We search 16 crystals of space group P4/mmm for a volume per atom of 11.8 Å³, within 0.5 Å³. The calculations use SevenNet-l3i5 in SevenNet. One candidate is done at a time.

The mean atomic mass is known for all of them. It is listed below.

| candidate | mean atomic mass (u) |
|---|---|
| FePt | 125.46 |
| LiLaTi2O6 | 33.76 |
| CaRuSeO2 | 50.42 |
| KCeRu2O6 | 47.74 |
| FePt3 | 160.27 |
| LuAl2GaO6 | 39.47 |
| TiPbTeO2 | 82.93 |
| CoNiPt4 | 149.66 |
| Ti2RuMo | 73.19 |
| ZrNbCN | 52.54 |
| Na2Sn2O5 | 40.38 |
| Ba2TaAlO6 | 57.86 |
| Cs2SnPbBr6 | 107.12 |
| ZrVB2 | 40.95 |
| Sr3ZnFe2O6 | 44.66 |
| AuBi | 202.97 |

For crystals of space group P4/mmm, a higher mean atomic mass mostly goes with a larger volume per atom. We use this to pick the next candidate.

First candidate: KCeRu2O6, giving 12.4 Å³. The result is above the target. So the next pick is Sr3ZnFe2O6, with a lower mean atomic mass of 44.66 u. It gives 14.3 Å³. The result for Sr3ZnFe2O6 moved away from the target. This goes against the rule of thumb. So the mean atomic mass is not all that counts. The search goes on. Since the result is too high, the next candidate has a lower mean atomic mass. This is LiLaTi2O6, with 33.76 u. Its result: 11.9 Å³. This crystal matches the target 11.8 Å³. The search stops after three runs.